## A crystal with a chosen maximum zone-centre phonon frequency without LO shift among crystals of four elements

Among 11 crystals of four elements, one with a maximum zone-centre phonon frequency without LO shift of 711 cm⁻¹ is sought. The tolerance is 20 cm⁻¹. Candidates are calculated one after the other with PET-MAD-S 1.6 in UPET.

Each candidate's mean atomic mass is given in the following table.

| candidate | mean atomic mass (u) |
|---|---|
| Ba2CaWSe6 (I4/m) | 97 |
| BaSrLi2Br6 (P4/mmm) | 72 |
| AlGa2In3Sb6 (Cm) | 103 |
| SrPd2GeAs (I4mm) | 90 |
| Nb3AgPtW3 (Pmmm) | 142 |
| LiAl2AgSe4 (I-4) | 61 |
| BaPd2SbP (P4mm) | 101 |
| In2B2PN3 (Cm) | 41 |
| Zn2Al3InSe8 (C2) | 68 |
| Hf3Nb3CN5 (P2/m) | 75 |
| ZrCdCu2Te4 (Aem2) | 105 |

Earlier results for crystals of four elements show a trend. Those with a higher mean atomic mass mostly have a lower maximum zone-centre phonon frequency without LO shift. This guides the choice. The rule applies only to crystals of four elements.

SrPd2GeAs is calculated first. Its maximum zone-centre phonon frequency without LO shift is 194 cm⁻¹. Too low. The next pick is In2B2PN3, whose mean atomic mass is lower, at 41 u. The result is 1134 cm⁻¹. A linear estimate from the last two results points to a mean atomic mass near 63 u. The closest candidate left is LiAl2AgSe4, with 61 u. Its result is 365 cm⁻¹. The search ends without a match. The results so far and the search rule put the wanted mean atomic mass between 41 u and 61 u. No untried candidate falls in that range. The closest result came from LiAl2AgSe4, at 365 cm⁻¹. The search took three runs.